For CaO (rock salt), the goal is a bulk modulus of 143.91 GPa within 3.00 GPa, and PBEsol calculations in VASP are used to find the pressure that achieves it. Because the runs could be performed only at 0, 4, 8, 12 and 16 GPa, the search for the wanted value is restricted to these settings.

At 8 GPa, the initial run gives 150.54 GPa.

The value is too high. Because one run cannot indicate the direction, a second one at 0 GPa is needed, and it gives 115.89 GPa.

The results at 0 GPa and 8 GPa enclose the target, so 4 GPa, between them, is tried next. It yields 133.20 GPa.

Although the results for the adjacent settings 4 GPa and 8 GPa enclose the target of 143.91 GPa, both lie outside the tolerance, so the search found no suitable setting. The closest is 8 GPa, with 150.54 GPa, and a straight-line estimate puts the crossing at about 6.5 GPa.